This entry documents a search among 14 crystals of space group Pm for a Debye temperature of 399.14 K (tolerance 10.00 K), evaluating candidates individually with PET-OMat-S in UPET.

The table below lists, for each candidate, the mean nearest-neighbour distance obtained in earlier calculations.

| candidate | mean nearest-neighbour distance (Å) |
|---|---|
| Al4Ga2Sb3AsP2 | 2.5026 |
| ZrTa3Si3Ge | 2.5529 |
| Ni5Pd3Si2Ge6 | 2.4017 |
| Mg5ZnSe5S | 2.5294 |
| Mn5Ni4Pt3 | 2.5898 |
| ZnHg5Se5S | 2.6136 |
| Pd3PtIr2Ge3 | 2.5051 |
| ZrNi2PdSi4 | 2.3825 |
| ZrIrMo2Si4 | 2.4925 |
| NiPt2IrSi4 | 2.3937 |
| TaNb2W5C6 | 2.1645 |
| ZrTi3Si4 | 2.5177 |
| Co4Si3Ge | 2.2948 |
| Zn2CdHgTe2Se2 | 2.5847 |

The search draws on a tendency seen in earlier results for crystals of space group Pm, where those with a larger mean nearest-neighbour distance mostly have a lower Debye temperature. For Ni5Pd3Si2Ge6, the first crystal calculated, the Debye temperature is 331.91 K. Too low, so the search moves to a smaller mean nearest-neighbour distance. Co4Si3Ge, with 2.2948 Å, gives 513.33 K. On a straight line through the last two points, the target corresponds to a mean nearest-neighbour distance of approximately 2.3621 Å. The nearest remaining crystal, ZrNi2PdSi4 (2.3825 Å), gives 395.71 K. The search is complete: ZrNi2PdSi4 reaches 395.71 K, within the tolerance.